Here it is shown how one of 12 crystals of space group R3c that contain oxygen can be found with a mean nearest-neighbour distance within 0.01 Å of 1.92 Å. Each calculation is made with SevenNet-0 in SevenNet 0.13.0 and covers a single candidate. The following table lists the mean atomic mass of each candidate, which is already known.

```
candidate	mean atomic mass (u)
ScGaO3	33
MgHfO3	50
MgZrO3	33
CrFeO3	31
TiFeO3	30
NaTaO3	50
SnPbO3	75
LiOsO3	49
NbCuO3	41
MgTiO3	24
TiInO3	42
YScO3	36
```

For crystals of space group R3c that contain oxygen, the mean atomic mass and the mean nearest-neighbour distance have mostly risen together in earlier results: a higher mean atomic mass went with a larger mean nearest-neighbour distance. The next candidate is chosen on this basis. The search is started with NbCuO3. Its mean nearest-neighbour distance comes out as 1.97 Å. The result lies above the target. For this reason ScGaO3 is taken next, as its mean atomic mass is lower (33 u). A value of 1.98 Å is obtained. With ScGaO3, the search has moved away from the target, contrary to the rule of thumb. Mean atomic mass is thus only a rough guide, and further candidates are tried. A lower mean atomic mass should bring the value down, so TiFeO3 is chosen, with 30 u. Its result is 1.92 Å. This result lies within the tolerance, and the search among the crystals is stopped here after three runs.